For Bi2TeSe (P3m1), we look for the biaxial strain in the (0001) plane at which the volume per atom equals 31.71 Å³ within a tolerance of 0.03 Å³. The answer is found by running PBE+D3(BJ) calculations in GPAW 26.7.0 at several settings. Because runs are possible only at 0, +0.75, +1.5 and +2.25 %, any setting outside this list lies beyond what the data set can address.

The search begins at 0 %, where the result is 31.13 Å³. The result up to here was too low. Given that stretching a crystal usually gives it more volume, the appropriate next setting was +0.75 %, and it gave 31.33 Å³. A straight line through the last two runs reaches the target at about +2.18 %. The nearest available setting is +2.25 %, and the run there gives 31.71 Å³. The result falls within the tolerance around the target 31.71 Å³, which ended the search after three runs.